# Locating the biaxial strain in the (001) plane at which TiVO4 (I-4m2) attains a target mean nearest-neighbour distance

At which biaxial strain in the (001) plane does the mean nearest-neighbour distance of TiVO4 (I-4m2) come to 1.9078 Å, within 0.0020 Å? This question is addressed by r2SCAN calculations performed with VASP 6.6.1. The settings considered here are limited to -1.5, -0.75, 0, +0.75 and +1.5 %.

At 0 %, the first run returns 1.9165 Å. The present value is too high. Because stretching a crystal usually moves its atoms apart, the appropriate next setting is -0.75 %, and this yields 1.9072 Å. The target is reproduced within the tolerance, and the search terminates at this point. Interpolation between runs places the exact target of 1.9078 Å at approximately -0.702 %.